This search looks for the thickness of a film with (10-10) faces that brings the mean nearest-neighbour distance of MgS (wurtzite) to 2.397 Å within 0.003 Å. All runs use LAK in VASP 6.6.1. The available settings were limited to 3.5, 7, 10.5 and 13.9 Å.

A first run is made at 7 Å and gives 2.358 Å.
Since the value is below the target and a single run gives no direction, a second run follows at 3.5 Å, giving 2.346 Å.
That step was in the wrong direction. On the other side, at 13.9 Å, the result is 2.399 Å.
With this value inside the tolerance, the search stops after three runs.